Selection by band gap among crystals that contain silicon

mBJ calculations in VASP are used to identify, among 12 crystals that contain silicon, a crystal whose band gap equals 3.586 eV within 0.200 eV. One candidate is calculated at a time. Prior to these calculations, all structures were relaxed with r2SCAN.

Known values of the mean atomic mass are given for all candidates in the following table.

```
candidate	structure	mean atomic mass (u)
Si2SnO6	C222	30.10
MgSiGeSnN4	Cm	37.47
BeAl2SiAs4	I-42m	48.84
SiO2	C2/c	20.03
TiSiGeO6	P2	27.18
Sc2Si2O7	Fd-3m	23.46
LaYSi2O7	C2	36.00
HfSiSe	P4/nmm	95.18
Mg3Si2Ge2SnN8	P1	31.57
HfSi2GeO8	Pmmm	36.27
SiO2	fluorite	20.03
Si10GeSn	Pm	39.35
```

The choice of candidates is guided by earlier results for crystals that contain silicon, in which those with a higher mean atomic mass mostly show a smaller band gap.

The first candidate, LaYSi2O7, yields a band gap of 5.009 eV. Since this result is too high, a crystal with a higher mean atomic mass is selected next: BeAl2SiAs4, with 48.84 u, which gives 1.869 eV. The target is estimated at a mean atomic mass of about 41.82 u by a straight line through the last two points, and Si10GeSn, with 39.35 u, is the closest remaining choice. It gives 0.792 eV. For Si10GeSn, the deviation from the target increases rather than decreases, which shows that the mean atomic mass is not all that matters. The search proceeds. As the result is too low, HfSi2GeO8 is calculated next, its mean atomic mass of 36.27 u being lower. It yields 3.466 eV. This result is within the tolerance, so this crystal was identified as the one sought.